Screening films with (11-20) faces for a target electron affinity

The question was which of 9 films with (11-20) faces had an electron affinity of 4.99 eV, within 0.08 eV. The electron affinity was calculated for one candidate at a time with revPBE in VASP. The geometries used here came from an earlier relaxation with PBEsol. Below, each candidate is listed with its band gap, taken from earlier calculations.

| candidate | crystal structure | film | band gap (eV) |
|---|---|---|---|
| GeSn2Te2Se(11-20) | P3m1 | 8.5 Å | 0.6 |
| Si2GeSn(11-20) | R3m | 8.2 Å, H-capped | 1.2 |
| GeSn2C(11-20) | R3m | 3.9 Å | 0.6 |
| CdHgTeS(11-20) | R3m | 8.7 Å | 1.2 |
| Si2GeC(11-20) | R3m | 3.5 Å | 0.9 |
| ScAlN2(11-20) | P3m1 | 8.3 Å | 2.2 |
| Al2AsP(11-20) | R3m | 5.9 Å | 0.3 |
| AsP(11-20) | – | 9 Å, As at the surface | 0.2 |
| ZrSiC2(11-20) | R3m | 9.9 Å | 0.8 |

The choice of candidates followed earlier results for films with (11-20) faces, in which a larger band gap mostly came with a smaller electron affinity.

1. The calculation for Si2GeC(11-20), the starting candidate, gave 4.08 eV.
2. A candidate with a smaller band gap was needed because the result was too low. Al2AsP(11-20), with 0.3 eV, gave 5.03 eV.

This was the crystal sought, and the search ended after two runs.